### Finding the biaxial strain in the (010) plane at which NbV3O8 (C2/m) reaches a target in-plane stress

The in-plane stress of NbV3O8 (C2/m) depends on the biaxial strain in the (010) plane. Runs with PBEsol in VASP are used to find where it comes to −3.05 GPa, within 0.60 GPa. Runs can only be done at -1.5, -0.75, +0.75 and +1.5 %. Nothing in between is available.

A first run at +1.5 % gives a value of 6.00 GPa. So far the result is too high. It is known that more stretching needs more tensile stress. This points to +0.75 % as the next setting, and it gives 3.06 GPa. A straight line through the two latest runs crosses the target at about −0.81 %. The run at −0.75 %, nearest to this, gives −3.16 GPa. This meets the tolerance, which ends the search after three runs.